Calculations with PET-OMat-S in UPET 0.3.1 are used to identify which of 9 crystals of space group Pmma has a density of 9.369 g/cm³, to within 0.200 g/cm³. They are done one candidate at a time.

For all candidates, the mean atomic mass is known in advance:

```
candidate	mean atomic mass (u)
In4Bi3Sb	151
MnFe3	56
Pt2SiGe	123
MnCo2Ni	58
CuW	124
CoNiP2	45
TaNbCN	75
CoNiAs2	67
ZrHfN2	74
```

Earlier results for crystals of space group Pmma show that those with a higher mean atomic mass mostly have a higher density. This guides the choice of the next candidate.

The first candidate is CoNiAs2, and its density comes out as 7.900 g/cm³.

This is too low, so a crystal with a higher mean atomic mass is chosen next: TaNbCN, with a mean atomic mass of 75 u. It gives 11.279 g/cm³.

A straight line through the last two results puts the target at a mean atomic mass of about 70 u. Of the remaining candidates, ZrHfN2 comes nearest (74 u), and it gives 10.354 g/cm³.

The search is therefore concluded without a crystal that meets the target of 9.369 g/cm³. On the evidence collected and by the search rule, the mean atomic mass of the wanted crystal should lie between 67 u and 74 u. No candidate that has not yet been computed lies in this range. Of the crystals examined, ZrHfN2 came closest, with 10.354 g/cm³.